# Search over biaxial strain in the (001) plane for the volume per atom of NaFeAs (P4/nmm)

The question was at which biaxial strain in the (001) plane the volume per atom of NaFeAs (P4/nmm) reached 18.006 Å³, within 0.030 Å³. It was answered with PBE calculations in VASP 6.6.1. Runs were available for -3, -2, -1 and 0 %, and only for these.

Starting at 0 %, the calculation returned 18.195 Å³. -1 % was run next and gave 18.005 Å³. It lay on the side indicated by physics, since stretching a crystal usually gives it more volume and the value so far had been too high. Since this met the target within the tolerance, the search was complete after two runs.